### A search among crystals that contain hafnium for a prescribed c-axis phonon-limited resistivity at 300 K

The question addressed is which of 11 crystals that contain hafnium reaches a c-axis phonon-limited resistivity at 300 K of 22.41 μΩ cm, within 0.80 μΩ cm. The c-axis phonon-limited resistivity at 300 K is obtained candidate by candidate from PBEsol calculations in the unnamed code. The Drude plasma energy of each candidate is known from earlier calculations and is listed below.

| candidate | structure | Drude plasma energy (eV) |
|---|---|---|
| ZrHfCO | P3m1 | 3.2 |
| HfAlC2 | P-6m2 | 5.1 |
| HfTi2C2N | I4mm | 5.0 |
| Hf2C | R-3m | 4.1 |
| HfTiC2 | R-3m | 3.6 |
| ZrHf2CN2 | P-3m1 | 7.3 |
| Zr2HfCN2 | P-3m1 | 6.8 |
| HfTi2CN2 | P-3m1 | 6.1 |
| HfTiGe2 | P4/mmm | 2.5 |
| Hf2Cu | I4/mmm | 3.7 |
| HfN | NiAs type | 5.4 |

Since earlier results for crystals that contain hafnium show a lower c-axis phonon-limited resistivity at 300 K mostly where the Drude plasma energy is higher, the candidates are chosen with this in view.

Starting with ZrHf2CN2, one obtains a c-axis phonon-limited resistivity at 300 K of 13.14 μΩ cm. As the result falls short of the target, the next candidate should have a lower Drude plasma energy. HfTi2CN2, at 6.1 eV, is chosen and yields 22.11 μΩ cm. It is thus the crystal that was sought, and the search ends here.